### Biaxial strain in the (001) plane as a means of setting the volume per atom of Ba2LaTaO6 (C2/m)

The aim is to determine the biaxial strain in the (001) plane for which Ba2LaTaO6 (C2/m) attains a volume per atom of 16.371 Å³, within a tolerance of 0.030 Å³. The calculations are carried out in SIESTA 5.4.2 with PW91. Calculations are available only at the following settings: -2, -1, 0, +1 and +2 %.

The initial setting is 0 %, and the corresponding result is 16.531 Å³. So far the result is too high. It is known that stretching a crystal usually gives it more volume. The search therefore moves to -1 %, which yields 16.357 Å³.

The result is within the tolerance, so no further run is needed. In total, two runs were made. By interpolation between the results, the setting for exactly 16.371 Å³ is estimated at about -0.92 %.